The aim here is to find the strain along [100] under uniaxial stress at which Na2SO4 (Fddd) has a minimum direct gap of 5.260 eV, within 0.008 eV, using LDA calculations in Quantum ESPRESSO. Calculations can be carried out only at 0, +1, +2 and +3 %, so any answer is restricted to these settings.

We start at +2 %, which gives 5.204 eV.

The result falls short of the target. To establish the direction, a further run is made at +3 %, returning 5.163 eV.

Drawing a straight line through the two most recent points suggests about +0.6 %. The closest setting that can be used is +1 %, yielding 5.245 eV.

Since the value has moved towards the target but not reached it, 0 % is tried next, with a result of 5.285 eV.

The search ends without a match. Settings 0 % and +1 % are adjacent and bracket 5.260 eV, yet both results fall outside the tolerance. Of the two, +1 % comes closest with 5.245 eV, and linear interpolation places the target at roughly +0.6 %.